We look for a minimum direct gap of 2.4 eV, within 0.1 eV, among 13 crystals that contain indium. Each candidate gets its own HSE06 calculation in VASP. All structures come from an earlier relaxation with r2SCAN.

The table lists the mean atomic mass of each candidate, which is already known:

```
candidate	structure	mean atomic mass (u)
KMg2InS4	I-42m	41.35
GaInN2	R-3m	53.14
Al2GaInSbAs3	P1	73.13
YAlIn2N4	I-4	50.19
ScZnInO4	R3m	41.31
AlGa2In2P5	R3m	55.09
Al2In3As5	R3m	77.30
Ga5InAs6	P3m1	76.08
AlGaIn2N4	P3m1	47.80
Al2GaInSb4	R3m	90.69
Al3InP4	I-42m	39.96
AlGaIn8As10	Cm	88.22
ScIn2N3	Immm	52.77
```

Among crystals that contain indium, those with a higher mean atomic mass mostly have a smaller minimum direct gap. We use this trend to choose the next candidate.

For the first candidate, AlGaIn2N4, the minimum direct gap is 1.5 eV. Too low. Next comes Al3InP4, whose mean atomic mass is lower at 39.96 u. Its result is 2.4 eV. This is within the tolerance. The search is complete.